We are given 13 crystals of space group I4/mmm. We look for one whose maximum zone-centre phonon frequency without LO shift equals 112.26 cm⁻¹ to within 20.00 cm⁻¹. Each candidate is calculated separately with PET-OMat-S in UPET 0.3.1. The mean atomic mass of each candidate is already known. It is listed below.

| candidate | mean atomic mass (u) |
|---|---|
| Ba2HfSe2S2 | 96.5 |
| TiGa5Fe2 | 63.5 |
| Ba2PbO4 | 78.0 |
| InPd4Sn2Sb | 112.5 |
| Mg2Ni4RhRuC2 | 51.1 |
| Co6W | 76.8 |
| Mn3Fe2 | 55.3 |
| TaNiSi2 | 74.0 |
| InAg4Sn2Sb | 113.2 |
| La2FeO4 | 56.8 |
| Ca2PbN2 | 63.1 |
| TiCo2Si2 | 44.4 |
| Ga2In3 | 96.8 |

Among crystals of space group I4/mmm, a higher mean atomic mass mostly goes with a lower maximum zone-centre phonon frequency without LO shift. This is known from earlier results. It helps us choose the next candidate.

1. A first calculation for TaNiSi2 yields a maximum zone-centre phonon frequency without LO shift of 298.46 cm⁻¹.
2. That value is too high. A higher mean atomic mass should help, so we try Ba2HfSe2S2 (96.5 u). The result is 324.44 cm⁻¹.
3. The result for Ba2HfSe2S2 moved away from the target. This goes against the rule of thumb. Clearly the mean atomic mass is not all that counts. We continue the search. We are above the target. We therefore move to a higher mean atomic mass. The candidate InAg4Sn2Sb has 113.2 u and gives 119.93 cm⁻¹.

The result agrees with the target 112.26 cm⁻¹ within the tolerance. The search ends with this crystal after three runs.